At which share of O replaced by S does the volume per atom of NaO (P-62m) reach 22.299 Å³, within 0.500 Å³? This is answered with PBEsol calculations in VASP. The available settings are limited to 0, 16.7, 66.7, 83.3 and 100 %.

First run, at 16.7 %: 13.934 Å³. This is below the target. To find which way to go, a second run follows at 0 %. It gives 12.312 Å³. The value moved away from the target, so the next run is on the other side, at 66.7 %. It gives 19.050 Å³. A straight line through the last two runs reaches the target at about 99 %. The nearest available setting, 100 %, gives 22.021 Å³. The target was 22.299 Å³. This result is within tolerance, and the search stops here.